## How the biaxial strain in the (111) plane sets the band gap of AlF3 (ReO3 type)

This section asks which biaxial strain in the (111) plane gives AlF3 (ReO3 type) a band gap of 8.42 eV, within 0.01 eV. Each run is an r2SCAN calculation in Quantum ESPRESSO. The crystal structures had been relaxed beforehand with PBEsol. Runs can be carried out at -0.75, 0, +0.75 and +1.5 % but not in between or beyond these settings.

A first calculation at 0 % yields 8.56 eV.

The value is above the target. One run alone cannot tell us the direction, so we try +1.5 % next and obtain 8.42 eV. Since this lies within the tolerance, no further runs are needed.